Searching crystals that contain tungsten for a target formation energy

This memo tracks a search through 12 crystals that contain tungsten for a formation energy of -2.53 eV/atom, within 0.10 eV/atom. Each candidate is run separately with PBEsol in the unnamed plane-wave code.

From earlier calculations, the candidates have the following values of volume per atom:

| candidate | structure | volume per atom (Å³) |
|---|---|---|
| ZrHf2WO8 | P-4m2 | 10.608 |
| Na6VWO8 | P2 | 11.588 |
| TaNbRu3W | P4mm | 15.253 |
| WSiGe | Cm | 14.125 |
| Ti4W5 | P-3m1 | 15.604 |
| VWO5 | Amm2 | 12.366 |
| TiWO4 | Cmmm | 10.716 |
| V2W | I4/mmm | 13.794 |
| HfWMoC3 | P3m1 | 10.771 |
| NbWO4 | P-42_1m | 11.375 |
| Ta3Al2W3 | R32 | 16.072 |
| Ta3WN4 | P-6m2 | 10.468 |

Earlier results for crystals that contain tungsten show that a larger volume per atom mostly goes with a higher formation energy. We use that to guide the choice.

Our first run is on Ta3Al2W3, which gives -0.11 eV/atom. Too high. Next is Na6VWO8, whose volume per atom is smaller at 11.588 Å³, and it gives -2.02 eV/atom. Since the value is too high, we try ZrHf2WO8, which has a smaller volume per atom of 10.608 Å³. Result: -2.98 eV/atom. Linear estimate from the last two results: a volume per atom of about 11.067 Å³. Among the candidates left, HfWMoC3 is closest (10.771 Å³) and gives -0.29 eV/atom. The result is above target, so a smaller volume per atom is called for. TiWO4 has 10.716 Å³ and comes out at -2.50 eV/atom. This one is within tolerance: TiWO4 comes out at -2.50 eV/atom against a target of -2.53 eV/atom, found in five runs.